This page records a search among 8 crystals of three elements for a degree of spin polarisation near the Fermi level of 102.0 % (tolerance 4.0 %). Calculations were done one by one with PBEsol+U in VASP 6.6.1. Before these calculations, the structures had been relaxed with PBEsol. For each candidate the mean atomic mass is already known and given here.

```
candidate                  mean atomic mass (u)
BiFeO3 (cubic perovskite)                 62.56
GdYGe2 (Amm2)                             97.85
Sr2CrO4 (I4/mmm)                          41.60
SmMn2Si2 (I4/mmm)                         63.28
VFeO4 (Cmmm)                              28.46
TaVSe5 (I4mm)                             89.54
HoRu2Ge2 (I4/mmm)                        102.47
KFeF3 (cubic perovskite)                  30.39
```

In earlier results for crystals of three elements, the degree of spin polarisation near the Fermi level is mostly lower when the mean atomic mass is higher. This trend guides the choice. I began with TaVSe5 and got 52.9 %. Too low. I moved to BiFeO3, whose mean atomic mass is lower at 62.56 u, and got 71.7 %. Since the result is below the target, I picked Sr2CrO4, with a lower mean atomic mass of 41.60 u. Its result is 99.9 %. This is the crystal I was looking for, so the search ends here.